Which of 16 crystals that contain tin has a minimum direct gap of 2.09 eV, within 0.20 eV? Minimum direct gap is calculated for one candidate at a time with r2SCAN in VASP 6.6.1. The calculations use structures previously relaxed with PBEsol. The candidates and their known mean atomic mass:

<table>
<tr><th>candidate</th><th>mean atomic mass (u)</th></tr>
<tr><td>Ti2SnO6 (C222)</td><td>34</td></tr>
<tr><td>Ba3Ti2SnO9 (Pmm2)</td><td>51</td></tr>
<tr><td>SnPb4Te5 (R-3m)</td><td>159</td></tr>
<tr><td>Ge4SnTe2S3 (R3m)</td><td>76</td></tr>
<tr><td>Si2GeSnO8 (Cmm2)</td><td>31</td></tr>
<tr><td>Na2CdSnSe4 (I-42m)</td><td>74</td></tr>
<tr><td>SnPbTeSe (R3m)</td><td>133</td></tr>
<tr><td>MgSnB2O6 (R-3)</td><td>26</td></tr>
<tr><td>Sn3N4 (Fd-3m)</td><td>59</td></tr>
<tr><td>Si3SnO8 (Cmmm)</td><td>28</td></tr>
<tr><td>SiSn6O8 (P6_3mc)</td><td>58</td></tr>
<tr><td>SnF2 (rutile)</td><td>52</td></tr>
<tr><td>SnF2 (P2_12_12_1)</td><td>52</td></tr>
<tr><td>HfSnO4 (P2_1/c)</td><td>60</td></tr>
<tr><td>SnF2 (fluorite)</td><td>52</td></tr>
<tr><td>Cs2SnI6 (Fm-3m)</td><td>127</td></tr>
</table>

Among crystals that contain tin, a higher mean atomic mass has mostly gone with a smaller minimum direct gap in earlier results, and the search uses this.

The first candidate is SnF2 (fluorite). Its minimum direct gap is 3.75 eV.

Since the value is above the target, Ge4SnTe2S3 is chosen for its higher mean atomic mass (76 u). Result: 0.34 eV.

Linear estimate from the last two results: mean atomic mass ≈ 64 u. Nearest remaining candidate: HfSnO4 (60 u), result 3.24 eV.

This is too high, so a crystal with a higher mean atomic mass is next: Na2CdSnSe4, with 74 u. It gives 2.13 eV.

The crystal sought has been found, after four runs.